## Determination of the pressure that gives Ga3B3P2N4 (P3m1) a specified mean nearest-neighbour distance

For Ga3B3P2N4 (P3m1), the pressure is varied until the calculated mean nearest-neighbour distance equals 1.870 Å within 0.001 Å. All runs use rev-vdW-DF2 in VASP 6.6.1. Only the following settings can be evaluated: 0, 1.5, 3, 4.5 and 6 GPa.

At 0 GPa, the initial run gives 1.885 Å. With the result too high, the next setting is chosen on the side indicated by physics: pressure usually brings the atoms closer together. The run at 3 GPa returns 1.874 Å. The linear estimate based on the last two runs is approximately 4.1 GPa. The closest setting that can be used is 4.5 GPa, and it yields 1.873 Å. The last step went in the right direction but not far enough. The next run, at 6 GPa, gives 1.870 Å. The result agrees with the target of 1.870 Å within the tolerance, so no further runs are needed.